I look for a band gap of 1.42 eV, within 0.10 eV, among 11 crystals of three elements. Each candidate is calculated separately with RPBE in GPAW.

From previous calculations, the candidates have the following formation energies:

\begin{tabular}{lr}
\hline
candidate & formation energy (eV/atom) \\
\hline
NbPtRu2 (Heusler) & -0.015 \\
TiTa2C3 (I4/mmm) & -0.775 \\
LaIrSi3 (I4mm) & -0.813 \\
NaSbF4 (R-3m) & -2.306 \\
ZnBeS2 (P-4m2) & -0.854 \\
LaYO3 (P3m1) & -3.260 \\
Cd2TeSe (P3m1) & -0.553 \\
Cu2AgSn (P-6m2) & 0.167 \\
YInN2 (R-3m) & -0.550 \\
Al5InSb6 (P3m1) & -0.180 \\
HfSiC2 (P3m1) & -0.101 \\
\hline
\end{tabular}

I rely on a trend seen in earlier results for crystals of three elements: a higher formation energy usually means a smaller band gap.

I begin with HfSiC2 and get a band gap of 0.95 eV. That is below the target. Next is YInN2, with a lower formation energy of -0.550 eV/atom. Result: 1.40 eV. That matches 1.42 eV, so the search ends here.